The task is to determine the biaxial strain in the (001) plane that brings the volume per atom of HfTi3N2 (Pmn2_1) to 12.797 Å³ ± 0.030 Å³, by calculations with r2SCAN in VASP 6.6.1. Calculations are available only at -2.4, -1.2, 0, +1.2 and +2.4 %.

At 0 %, the starting point, the result is 13.068 Å³.

So far the result is too high. It is known that stretching a crystal usually gives it more volume. The search therefore moves to −2.4 %, which gives 12.777 Å³.

The search ends here, after two runs. The result is within the tolerance.